Here it is shown how one of 9 crystals that contain gallium can be found with a band gap within 0.200 eV of 3.933 eV. Each calculation is made with r2SCAN in VASP and covers a single candidate. The structures were not relaxed in these calculations. They had already been relaxed with PBE. The mean atomic mass of each candidate is already known and is listed in the following table.

```
candidate            mean atomic mass (u)
GaFe3Bi (R-3m)                       89.2
GaCuTe2 (R-3m)                       97.1
AlGa3Sb2As2 (Pmm2)                   78.7
Al10GaBN12 (P1)                      21.6
Ga2In3Sb3As2 (Imm2)                  99.9
Sc4GaInN6 (C2/m)                     37.4
Ga2SbAs (P-4m2)                      84.0
GaAl3N4 (P6_3mc)                     25.8
Al3Ga4InO12 (R3)                     33.3
```

From earlier results it is known that, for crystals that contain gallium, the band gap is mostly smaller when the mean atomic mass is higher. This rule, which is limited to crystals that contain gallium, is followed here.

First, Al10GaBN12 is calculated, and a value of 4.228 eV is found.

A higher mean atomic mass should bring the value down, so Al3Ga4InO12 is chosen, with 33.3 u. Its result is 3.717 eV.

A linear estimate from the last two results gives a mean atomic mass of about 28.4 u for the target. Among those left, GaAl3N4 is nearest with 25.8 u. It gives 3.966 eV.

The crystal that was sought has thus been found.